Screening crystals that contain phosphorus by formation energy

Which of 10 crystals that contain phosphorus comes to a formation energy of −0.2212 eV/atom, give or take 0.0100 eV/atom? To find out, PBEsol+D3(BJ) calculations in VASP are run for one candidate at a time.

For each candidate, the table gives the mean atomic mass, which is known in advance.

| candidate | mean atomic mass (u) |
|---|---|
| Al4As3P (Amm2) | 45.5 |
| In3AuP2Te2 (P-4m2) | 107.3 |
| AlGa2P3 (P6_3mc) | 43.2 |
| In2AsP (P3m1) | 83.9 |
| AlBP2 (P-4m2) | 24.9 |
| MgGeAsP (I2_12_12_1) | 50.7 |
| GaBP2 (P-4m2) | 35.6 |
| InBP2 (P-4m2) | 46.9 |
| GaInSbP (Pmm2) | 84.3 |
| In3AgP2Te2 (P-4m2) | 96.2 |

The choice is guided by earlier results for crystals that contain phosphorus, in which the mean atomic mass and the formation energy mostly rise together.

The first candidate is Al4As3P, with a calculated formation energy of −0.3941 eV/atom.

That is too low, so a crystal with a higher mean atomic mass is chosen next: In2AsP, whose mean atomic mass is 83.9 u. It gives −0.1295 eV/atom.

Since the result lies above the target, the next candidate should have a lower mean atomic mass. The crystal MgGeAsP, with 50.7 u, gives −0.2172 eV/atom.

This meets the target of −0.2212 eV/atom within the tolerance, so this crystal is the match, after three runs.